### Adjustment of biaxial strain in the (0001) plane for a prescribed band gap of ScZnInO4 (R3m)

For ScZnInO4 (R3m), the biaxial strain in the (0001) plane is to be found at which the band gap equals 1.690 eV to within 0.007 eV. The question is answered by calculations with PBEsol, using VASP. No settings other than 0, +1, +2 and +3 % were considered in the calculations.

At 0 %, the first run yields 1.770 eV. The extreme setting used first gave too high a value. Consequently, only the settings on one side were left to be tried, and the run with +1 % followed, yielding 1.753 eV. Continuing in the same direction, a run at +2 % is made, as the last step fell short. It yields 1.691 eV. The target 1.690 eV is thereby reached within the tolerance, and no further runs were made.